Target: a formation energy of -2.739 eV/atom within 0.100 eV/atom, among 11 crystals of four elements. Each candidate is calculated in turn with PBEsol in VASP.

The table lists the mean nearest-neighbour distance of each candidate, as obtained in earlier calculations.

```json
[
  {"candidate": "Cd2WGeO6", "structure": "R3", "mean nearest-neighbour distance (Å)": 1.97},
  {"candidate": "BaAl2SnO6", "structure": "I-42m", "mean nearest-neighbour distance (Å)": 2.02},
  {"candidate": "Ca8Bi3PO2", "structure": "Amm2", "mean nearest-neighbour distance (Å)": 2.63},
  {"candidate": "Sn2Pb2Te3Se", "structure": "I4/mmm", "mean nearest-neighbour distance (Å)": 3.10},
  {"candidate": "Al2GaAu3Te6", "structure": "Cm", "mean nearest-neighbour distance (Å)": 2.64},
  {"candidate": "GaSnPbH", "structure": "P3m1", "mean nearest-neighbour distance (Å)": 2.17},
  {"candidate": "NbNi2PtSi4", "structure": "Pm", "mean nearest-neighbour distance (Å)": 2.33},
  {"candidate": "Mg7PbTe2Se6", "structure": "Amm2", "mean nearest-neighbour distance (Å)": 2.62},
  {"candidate": "TiAl2GaO6", "structure": "R3", "mean nearest-neighbour distance (Å)": 1.90},
  {"candidate": "RbScTa2O6", "structure": "I-42m", "mean nearest-neighbour distance (Å)": 2.11},
  {"candidate": "Ba2CuWO6", "structure": "I4/mmm", "mean nearest-neighbour distance (Å)": 2.13}
]
```

The choice is guided by earlier results for crystals of four elements: where the mean nearest-neighbour distance is larger, the formation energy is mostly higher as well.

First candidate: Ca8Bi3PO2, giving -1.609 eV/atom. This is too high, so a crystal with a smaller mean nearest-neighbour distance comes next: NbNi2PtSi4, with 2.33 Å. It gives -0.464 eV/atom. With NbNi2PtSi4, the result moves away from the target despite its mean nearest-neighbour distance. The search proceeds. To bring the value down, Cd2WGeO6 with a smaller mean nearest-neighbour distance (1.97 Å) is calculated next: -1.539 eV/atom. Since the value is too high, the search moves to a smaller mean nearest-neighbour distance: TiAl2GaO6 (1.90 Å), giving -2.722 eV/atom. With the result inside the tolerance of the target, this crystal is the one sought. The search took four runs.